### Maximum zone-centre phonon frequency without LO shift among crystals of three elements

Goal: a maximum zone-centre phonon frequency without LO shift of 357.3 cm⁻¹, within 20.0 cm⁻¹. Candidates: 9 crystals of three elements. Method: LDA in VASP, one candidate per run. We already have the mean nearest-neighbour distance of each candidate from earlier calculations. They are listed below.

```
candidate         structure  mean nearest-neighbour distance (Å)
YClO                 P4/nmm                                 2.46
TaAlRu2              P4/mmm                                 2.63
TaMoN2               P4/mmm                                 2.16
NaIO4                I4_1/a                                 1.89
SrTiO3     cubic perovskite                                 2.09
LaTaO4                P-4m2                                 2.15
Ga2InSb3              I-4m2                                 2.66
Si7GeC8                P3m1                                 1.88
Al2InSb3              I-4m2                                 2.68
```

Among crystals of three elements, earlier results link mean nearest-neighbour distance and maximum zone-centre phonon frequency without LO shift. A larger mean nearest-neighbour distance mostly means a lower maximum zone-centre phonon frequency without LO shift. We pick candidates on that basis. The calculation for LaTaO4 comes first. It gives a maximum zone-centre phonon frequency without LO shift of 667.3 cm⁻¹. This is too high, so we need a larger mean nearest-neighbour distance. TaAlRu2 has 2.63 Å. Its result is 369.6 cm⁻¹. This is the crystal we were looking for.